To find a crystal among 14 crystals of space group P4/mmm whose formation energy equals -2.7114 eV/atom within 0.1000 eV/atom, we calculated the formation energy candidate by candidate using r2SCAN in VASP. The candidates and their mean nearest-neighbour distance, taken from earlier calculations, are summarised in the following table.

\begin{tabular}{lr}
\hline
candidate & mean nearest-neighbour distance (Å) \\
\hline
Ba2TaPO6 & 2.159 \\
KSrNb2O6 & 2.171 \\
GaAgRe2 & 2.634 \\
LiBi & 3.172 \\
IrRu & 2.697 \\
YSc2AlN4 & 2.093 \\
MgTiAl2O6 & 1.934 \\
ZnAl6Hg & 2.812 \\
HfGeSO2 & 2.284 \\
TiNbPb2O6 & 2.142 \\
CuAgPt2 & 2.733 \\
VWSi2Ge2 & 2.560 \\
Ba2ScTaO6 & 2.173 \\
Ca2VInO6 & 2.074 \\
\hline
\end{tabular}

Since earlier results for crystals of space group P4/mmm show that a higher formation energy is mostly found where the mean nearest-neighbour distance is larger, the search was directed accordingly. The first candidate, ZnAl6Hg, gives a formation energy of 0.1250 eV/atom. This is above the target, so we turned to a crystal with a smaller mean nearest-neighbour distance, namely YSc2AlN4 (2.093 Å), which gives -1.8182 eV/atom. As the value lies above the target, the search continued with MgTiAl2O6, which has a smaller mean nearest-neighbour distance of 1.934 Å and gives -2.6599 eV/atom. The crystal thus meets the target of -2.7114 eV/atom within the tolerance and is the one the search was aimed at.